For Al3Cu2Pt (Fmm2), the lattice parameter b is to be brought to 8.50 Å within 0.01 Å by choosing the pressure. Runs use PET-OMat-S in UPET. Calculations are limited to 0, 1.5, 3 and 4.5 GPa.

The first run, at 0 GPa, gives 8.60 Å.
So far the result is too high. It is known that pressure usually shortens the lattice parameters. The search therefore moves to 3 GPa, which gives 8.53 Å.
Drawing a straight line through the last two results puts the target near 4.3 GPa. At 4.5 GPa, the nearest available, the value is 8.50 Å.
The result is within the tolerance. The search is complete after three runs.

Summary of every run, earliest first.

```
pressure (GPa)  b (Å)
0                8.60
3                8.53
4.5              8.50
```